# Identifying a crystal with a specified effective hole mass among crystals that contain lead

The aim of this search is to find which of 9 crystals that contain lead has an effective hole mass of 0.565 mₑ, within 0.030 mₑ. The effective hole mass is calculated for one candidate at a time with GLLB-SC in GPAW. The geometries were not relaxed in the present calculations. They had been relaxed earlier with LDA. Earlier calculations provide the minimum direct gap for every candidate, as set out in the following table.

| candidate | structure | minimum direct gap (eV) |
|---|---|---|
| MgPbTeSe | P3m1 | 2.214 |
| MgPbSe2 | P3m1 | 2.502 |
| SnPbO3 | Amm2 | 4.709 |
| CsPbBr2F | P4/mmm | 3.022 |
| TiPbO4 | Cmmm | 2.615 |
| HgPbTeSe | P3m1 | 0.707 |
| PbTiO3 | P4mm | 3.307 |
| CdPbTeSe | P3m1 | 1.747 |
| ZnPbTeSe | P3m1 | 1.647 |

Earlier results for crystals that contain lead show that those with a larger minimum direct gap mostly have a larger effective hole mass, and this guides the choice of candidates.

The first candidate is HgPbTeSe, whose effective hole mass comes out as 0.360 mₑ. The last result is too low, so a crystal with a larger minimum direct gap was taken next: ZnPbTeSe, with a minimum direct gap of 1.647 eV. It gave 0.384 mₑ. Since the value falls short of the target, the next candidate was chosen with a larger minimum direct gap. This is MgPbTeSe, at 2.214 eV, and the result was 0.497 mₑ. The last two results, taken on a straight line, point to a minimum direct gap of approximately 2.555 eV. This is best matched among the remaining crystals by MgPbSe2, with 2.502 eV. The result was 0.568 mₑ. The result matches the target of 0.565 mₑ, so this is the crystal that was looked for.